# Finding the biaxial strain in the (0001) plane at which In2AsP (R3m) has a desired strain normal to the plane

To establish the biaxial strain in the (0001) plane at which the strain normal to the plane of In2AsP (R3m) equaled -1.6 % to within 0.2 %, a series of GFN1-xTB calculations was run in tblite. Only the settings -2, -1, +1 and +2 % were available for the calculations.

We started at -1 % and obtained 0.9 %.

It is known that a crystal that is stretched in a plane usually gets thinner across it. As the current value was too high, +2 % was tried next and yielded -1.7 %. This met the target of -1.6 % within the tolerance, completing the search after two runs.